# Search among crystals that contain zirconium for a given formation energy

Which of 9 crystals that contain zirconium comes to a formation energy of -1.144 eV/atom, within 0.070 eV/atom? Calculations with LDA in Quantum ESPRESSO 7.5, made one candidate at a time, answer this. The following table gives the known mean atomic mass for every candidate.

| candidate | structure | mean atomic mass (u) |
|---|---|---|
| ZrHfV2Si4 | Pm | 60 |
| ZrHfSiGeO8 | I-4m2 | 42 |
| Zr12MnCoTe4 | P-62m | 95 |
| Zr3C2 | R3m | 60 |
| ZrSnPb2O6 | P4mm | 72 |
| ZrTaV4 | F-43m | 79 |
| ZrMo2N3 | P6_322 | 54 |
| ZrHf2C3 | P-3m1 | 81 |
| ZrMoN2 | P-6m2 | 54 |

Earlier results for crystals that contain zirconium show that those with a higher mean atomic mass mostly have a higher formation energy, and I used this to guide the choice.

I began with Zr3C2, which gave -0.776 eV/atom. As the result was above the target, the next candidate needed a lower mean atomic mass. ZrMo2N3, with 54 u, gave -1.175 eV/atom. This crystal is the one that was sought, and the search ended after two runs.